# Screening crystals that contain potassium by longitudinal speed of sound

We searched 11 crystals that contain potassium for a longitudinal speed of sound of 3.702 km/s within 0.090 km/s, running PBEsol in Quantum ESPRESSO on one candidate at a time. Earlier calculations had given the volume per atom for every candidate, as listed below.

```json
[
  {"candidate": "K4H3Br (Pm-3m)", "volume per atom (Å³)": 27.44},
  {"candidate": "K3LiF4 (Pm-3m)", "volume per atom (Å³)": 16.85},
  {"candidate": "CsKHCl (P4mm)", "volume per atom (Å³)": 32.56},
  {"candidate": "K2HCl (P4/mmm)", "volume per atom (Å³)": 27.42},
  {"candidate": "Rb3KH4 (Pm-3m)", "volume per atom (Å³)": 25.00},
  {"candidate": "K4HF3 (Pm-3m)", "volume per atom (Å³)": 18.98},
  {"candidate": "K4TeSe (P4/mmm)", "volume per atom (Å³)": 39.93},
  {"candidate": "CsK3F4 (Pm-3m)", "volume per atom (Å³)": 21.00},
  {"candidate": "Cs5KTe2H2 (I4/mmm)", "volume per atom (Å³)": 37.18},
  {"candidate": "KNbS2 (P6_3/mmc)", "volume per atom (Å³)": 19.45},
  {"candidate": "K3LiBr4 (Pm-3m)", "volume per atom (Å³)": 31.98}
]
```

We relied on a trend seen earlier for crystals that contain potassium, where those with a larger volume per atom mostly had a lower longitudinal speed of sound.

The search began with Cs5KTe2H2, at 2.497 km/s. To bring the value up, we picked K4H3Br, with a smaller volume per atom of 27.44 Å³, and obtained 3.979 km/s. The value exceeded the target, so we moved to a larger volume per atom and took K3LiBr4 (31.98 Å³), which gave 3.220 km/s. The results from three runs and the search rule narrowed the volume per atom of the wanted crystal to between 27.44 Å³ and 31.98 Å³. No untried candidate fell inside those bounds, so the search ended without a find. The closest value obtained was 3.979 km/s, for K4H3Br.